**Going through zinc vacancies to match a defect formation energy**

We're looking through 12 zinc vacancies for a defect formation energy of 4.87 eV, with a tolerance of 0.20 eV. The defect formation energy of each candidate is calculated with MACE-MPA-0 in MACE as we go.

From earlier calculations we already know the outward shift of the neighbours of each candidate:

| candidate | crystal structure | defect | mean outward shift of neighbours (Å) |
|---|---|---|---|
| ScTaZnRe | F-43m | Zn vacancy, cell of 31 atoms | -0.08 |
| Zn2Sn3O8 | P6_3mc | Zn vacancy (4-fold site), cell of 25 atoms | 0.11 |
| ZnAu | CsCl type | Zn vacancy, cell of 31 atoms | -0.05 |
| Zn2TeSe | R3m | Zn vacancy (next to 3 Se and 1 Te), cell of 27 atoms | -0.03 |
| MgZnGe2O6 | R3 | Zn vacancy, cell of 39 atoms | 0.08 |
| Zn8Cu5 | I-43m | Zn vacancy (11-fold site), cell of 25 atoms | -0.09 |
| MgZnSn2O6 | R3 | Zn vacancy, cell of 39 atoms | 0.12 |
| Zn6SeS5 | P3m1 | Zn vacancy (site 4 of 6), cell of 35 atoms | 0.01 |
| Sc2ZnSiO6 | P2_1/c | Zn vacancy, cell of 39 atoms | 0.07 |
| ZnAl2S4 | spinel | Zn vacancy, cell of 27 atoms | -0.02 |
| ZnBe3O4 | I-42m | Zn vacancy, +0.5% biaxial strain in the (001) plane, cell of 31 atoms | 0.09 |
| MgZn2CdS4 | P3m1 | Zn vacancy (site 1 of 2), cell of 31 atoms | 0.02 |

Going by earlier results for zinc vacancies, those whose outward shift of the neighbours is larger mostly have a defect formation energy that is higher. That steers the next pick. We start with the Zn vacancy in Sc2ZnSiO6, whose defect formation energy comes out as 3.51 eV. Below the target. Next is the Zn vacancy in MgZnSn2O6, whose outward shift of the neighbours is larger at 0.12 Å, giving 4.81 eV. So the search is over, since this crystal is the one being looked for.